## Pressure and the lattice parameter b of CsAuBr2Cl (Cm)

The task is to find the pressure at which the lattice parameter b of CsAuBr2Cl (Cm) reaches 10.5064 Å, within 0.0100 Å. PBEsol calculations in GPAW provide the answer. The setup permits calculations at 0, 0.5, 1, 1.5 and 2 GPa and at no other settings.

We start at 0.5 GPa and obtain 10.6718 Å. The current result is too high, and pressure usually shortens the lattice parameters. The search therefore tries 1.5 GPa next and obtains 10.5582 Å.

From the last two runs, a linear estimate gives about 1.96 GPa. The closest setting is 2 GPa, and it gives 10.5078 Å. This is close enough to 10.5064 Å to meet the tolerance, so no further runs follow.